WMoSi4 (C2/m): matching a target density by adjusting the biaxial strain in the (001) plane

Our aim is a density of 7.882 g/cm³ for WMoSi4 (C2/m), within 0.010 g/cm³. The setting to vary is the biaxial strain in the (001) plane, and each run is a PBE calculation in CP2K. Runs can be done at 0, +0.75, +1.5 and +2.25 %, but not at any setting in between or beyond.

At 0 %, the first result is 7.970 g/cm³. The value we have is too high, and we know that stretching a crystal usually lowers its density. That points us to +0.75 %. This run gives 7.878 g/cm³. That is close enough to the target of 7.882 g/cm³, so the search ends after two runs. Interpolation between the runs places exactly 7.882 g/cm³ at about +0.717 %.